## Progress on screening crystals of space group Imm2 by transverse speed of sound

Which of these 10 crystals of space group Imm2 has a transverse speed of sound of 4.215 km/s, within 0.090 km/s? We calculate the transverse speed of sound one candidate at a time with PET-MAD-S 1.6 in UPET 0.3.1.

For each candidate, the mean nearest-neighbour distance is known from calculations done before. The values are:

| candidate | mean nearest-neighbour distance (Å) |
|---|---|
| ScAlGaN3 | 2.0607 |
| Ga2InSbAs2 | 2.5240 |
| Ga3SbAsP | 2.4628 |
| TaNbSb2 | 2.7972 |
| Al3B2As3P2 | 2.2310 |
| TaNbAs2 | 2.6180 |
| GaInTeS2 | 2.4139 |
| TaNbBi2 | 2.8662 |
| Ga3Sb2As | 2.5300 |
| Al4GaP4N | 2.1899 |

In earlier results for crystals of space group Imm2, those with a larger mean nearest-neighbour distance have tended to show a lower transverse speed of sound, and we use that to choose the next candidate. We began with Al4GaP4N, whose transverse speed of sound comes out at 4.428 km/s. That is too high, so we moved to a crystal with a larger mean nearest-neighbour distance: Al3B2As3P2, at 2.2310 Å. It gives 4.168 km/s. This is the one we were looking for, found after two runs.